## Finding the biaxial strain in the (001) plane at which NbW2Mo (Pmmm) reaches a target density

We want to know at which biaxial strain in the (001) plane the density of NbW2Mo (Pmmm) comes to 14.21 g/cm³, allowing 0.01 g/cm³ either way. PET-OMat-S calculations in UPET will tell us. The available runs cover -1.5, -1, -0.5 and 0 %, and no other settings.

At 0 %, the first calculation gives 13.98 g/cm³. The current value is too low. We know that stretching a crystal usually lowers its density. That points to -0.5 % as the next setting, and it gives 14.06 g/cm³.

A linear estimate based on the last two runs points to about -1.44 %. We take the nearest available setting, -1.5 %, which gives 14.20 g/cm³. This lies within the tolerance of the target, so no further runs are needed.